Calculations with HSE06@PBE in GPAW show at which biaxial strain in the (001) plane the band gap of As4P3Cl3 (Pc) comes to 1.230 eV, within 0.006 eV. Before these calculations, the structures were relaxed with a different method, PBE+D3(BJ). Only the settings 0, +0.75, +1.5 and +2.25 % are available for runs.

First, a run at 0 %. It gives 1.272 eV. The search started from an extreme setting. That run gave a value that was too high. All remaining settings therefore lie on one side. The next choice was +0.75 %, which gave 1.243 eV. The step helped but was too small. Going on to +1.5 % gives 1.215 eV. Between the neighbouring settings +0.75 % and +1.5 %, the result passes the target of 1.230 eV. Neither result is within the tolerance. The closest value is 1.243 eV, from +0.75 %. A straight line between the two points meets the target at about +1.10 %.

All runs described above are listed here in order.

| strain (%) | band gap (eV) |
|---|---|
| 0 | 1.272 |
| 0.75 | 1.243 |
| 1.5 | 1.215 |